At which biaxial strain in the (001) plane does ZrHf2TiO8 (P-42m) attain a volume per atom of 11.116 Å³ within 0.010 Å³? I address this question with MACE-MPA-0 in MACE. Calculations were feasible at -1, -0.5, 0, +0.5 and +1 % and at no other setting.

At -0.5 %, the first calculation yields 10.978 Å³.

At this point my result was too low. It is known that stretching a crystal usually gives it more volume, so the next setting I chose was +0.5 %, and it yielded 11.110 Å³. The result agrees with 11.116 Å³ within the tolerance, which concluded the search. In total I made two runs.